Which of these 12 crystals that contain aluminium has a bulk modulus of 181.34 GPa, within 6.00 GPa? We calculate the bulk modulus one candidate at a time, using PBEsol in the unnamed plane-wave code.

The table lists the volume per atom for each candidate, from earlier calculations.

```
candidate              volume per atom (Å³)
NbAl2SbO8 (Cm)                        11.81
Al5Ga3As4P4 (Cm)                      22.00
AlGa2In3Sb4P2 (C2)                    28.39
AlGaCO (P3m1)                         11.86
Ti6Al5Ga (C2/m)                       15.66
Sc2AlInO6 (R3)                        11.03
Al4Co2RhRu (I4/mmm)                   12.24
BeAl2SiN4 (I-42m)                      9.43
TaAlCoNi (P4mm)                       12.59
Ti2Al2Cu2PtRh (P-4m2)                 13.87
GaAlP2 (P4/mmm)                       16.26
AlIn5N6 (P31m)                        14.50
```

In earlier results for crystals that contain aluminium, volume per atom and bulk modulus mostly move in opposite directions. A larger volume per atom points to a lower bulk modulus. The next candidate is picked on that basis.

Start: BeAl2SiN4, with a bulk modulus of 210.27 GPa. Too high. We choose Al4Co2RhRu, with a larger volume per atom of 12.24 Å³. It gives 203.88 GPa. A straight line through the last two results puts the target at a volume per atom of about 22.15 Å³. Of those left, Al5Ga3As4P4 comes nearest (22.00 Å³). It gives 71.15 GPa. Linear estimate from the last two results: volume per atom near 13.90 Å³. Closest remaining candidate: Ti2Al2Cu2PtRh, at 13.87 Å³. Result: 179.46 GPa. The target was 181.34 GPa. This crystal meets it, so the search stops.